We ask at which strain along [001] under uniaxial stress the density of MnCo4Ni3 (P-4m2) reaches 8.678 g/cm³, within 0.005 g/cm³, and answer this with MACE-MPA-0 calculations in MACE. It should be kept in mind that the calculations were restricted to -2, -1, 0, +1 and +2 %.

A first calculation at 0 % gives a value of 8.656 g/cm³. The current value is too low, and the physics offers a clear guide here: stretching a crystal usually lowers its density. Following this, the search turns to -1 %, where the value is 8.679 g/cm³. With the result now inside the tolerance, the search ends. It required two runs in all. To reach exactly 8.678 g/cm³, an interpolation between the runs suggests a setting of about -0.96 %.